Using PET-OMAD-S in UPET, I vary the pressure until the Young's modulus of HfC (rock salt) is 426 GPa to within 2 GPa. My runs have to be done at one of 0, 4, 8 and 12 GPa.

The first run, at 0 GPa, gives 389 GPa.

My starting point was already at the end of the range, and the result there was too low. That leaves only one direction to go, so the next run was 4 GPa, which gave 411 GPa.

The linear estimate from the last two runs is about 6.7 GPa. I used 8 GPa, the closest setting, and got 427 GPa.

That meets the target: 8 GPa gives 427 GPa, after three runs in total.